# Biaxial strain in the (100) plane and the minimum direct gap of PtS (P4_2/mmc)

The task is to find the biaxial strain in the (100) plane at which the minimum direct gap of PtS (P4_2/mmc) reaches 1.149 eV, within 0.005 eV. G0W0@PBE calculations in ABINIT provide the answer. Before these runs, PBEsol relaxes each crystal structure. The setup permits calculations at 0, +0.5, +1 and +1.5 % and at no other settings.

Starting at 0 %, the result is 1.162 eV. The search opens at the extreme end of the range, and the result there is too high. That leaves settings on one side only. We run +0.5 % next and obtain 1.148 eV. This lies within the tolerance around the target of 1.149 eV, so the search stops after two runs. Interpolation places exactly 1.149 eV at about +0.464 %.